For Nb2ReMoSeS7 (single layer), I want to know at which biaxial strain in its plane the mean nearest-neighbour distance equals 2.437 Å to within 0.002 Å. I run the unnamed code with r2SCAN at a series of settings to find out. I can only run calculations at the following settings: -1.5, 0, +1.5 and +3 %.

At 0 % I get 2.425 Å. The value so far was too low. Since stretching a crystal usually moves its atoms apart, I moved to +3 %, on the side this points to, and obtained 2.447 Å. Fitting a line to the last two runs puts the target at about +1.6 %, so I went to +1.5 % as the nearest setting. It gives 2.436 Å. This is within the tolerance, so I stopped the search after three runs.